# Finding the strain along [110] under uniaxial stress at which GaN (zinc blende) reaches a set transverse strain

Sought is the strain along [110] under uniaxial stress that brings the transverse strain of GaN (zinc blende) to 0.42 %, to within 0.04 %, as calculated with r2SCAN in VASP. Results can be obtained for -1.6, -0.8, +0.8 and +1.6 %, and for no other settings.

Run one is made at +0.8 % and gives -0.20 %. Known from physics: a crystal that is stretched in one direction usually shrinks across it. With the current value too low, the search moves to -0.8 % and obtains 0.20 %. Drawing a straight line through the last two results puts the target at about -1.68 %, so -1.6 % is run next and gives 0.40 %. That result is close enough to the target of 0.42 %, and the search stops after three runs.

Each run mentioned above appears in the following table, in the order it was made.

| strain (%) | transverse strain (%) |
|---|---|
| 0.8 | -0.20 |
| -0.8 | 0.20 |
| -1.6 | 0.40 |